Finding the biaxial strain in the (001) plane that gives GeSn (C2/m) a wanted volume per atom

This entry determines, by PBEsol calculations in the unnamed code, the biaxial strain in the (001) plane at which GeSn (C2/m) attains a volume per atom of 22.92 Å³ within 0.04 Å³. For this question I am restricted to runs at 0, +0.75, +1.5 and +2.25 %.

At +2.25 % the result is 23.21 Å³. The value so far is too high. Since stretching a crystal usually gives it more volume, I move to +0.75 %, which gives 22.78 Å³. Drawing a straight line through the two latest results, I expect the target at roughly +1.24 %. The nearest setting I can use is +1.5 %. It gives 23.00 Å³. The target of 22.92 Å³ lies between the results for +0.75 % and +1.5 %, which are neighbouring settings, but neither result is within the tolerance. The closest is +1.5 %, with 23.00 Å³. A straight line between the two results reaches the target at about +1.23 %.